For As (Cmce), the mean nearest-neighbour distance depends on the pressure. The search seeks a mean nearest-neighbour distance of 2.5047 Å, within 0.0005 Å. The calculations use SIESTA 5.4.2 with LDA. Runs can be made at 0, 0.5, 1 and 2 GPa only.

The first run, at 1 GPa, gives 2.5023 Å. The last result was too low. In general, pressure usually brings the atoms closer together. This led to 0 GPa as the next setting, with a result of 2.5073 Å. The last two runs define a straight line. It meets the target at about 0.52 GPa. The next run is at 0.5 GPa, the nearest setting. The result is 2.5048 Å. The result lies within the tolerance. No further runs were needed.